Longitudinal speed of sound of crystals of space group P1 that contain oxygen: search for a target value

To identify a crystal with a longitudinal speed of sound of 7.200 km/s (tolerance 0.100 km/s) among 14 crystals of space group P1 that contain oxygen, candidates were calculated sequentially with MACE-MPA-0 in MACE 0.3.16.

Values of volume per atom for each candidate, from earlier calculations, are listed below.

```
candidate     volume per atom (Å³)
Si3GeN4O2                   12.674
CaMgGe4O10                  11.397
ScAlGa2O6                   11.173
Si2GeSn3O12                 16.139
MgZn2CdO4                   14.028
SiGe3N4O2                   13.707
ZrHf3Te2S2O4                16.776
TiSiSnO6                    16.819
In4AsPO10                   13.553
Si2GePbN4O2                 14.469
Mg2WMoH4O10                 12.545
Mg2Zn5CdO8                  12.839
ZrTiV2O8                    11.098
MgZnCd2O4                   14.454
```

In earlier results for crystals of space group P1 that contain oxygen, volume per atom and longitudinal speed of sound mostly change in opposite directions. Candidates are chosen accordingly.

For Mg2WMoH4O10, the first candidate, the calculated longitudinal speed of sound is 4.964 km/s.

The result falls short of the target. The next candidate has a smaller volume per atom: ZrTiV2O8 (11.098 Å³), which gives 7.160 km/s.

This meets the target of 7.200 km/s, so the search ends with this crystal after two runs.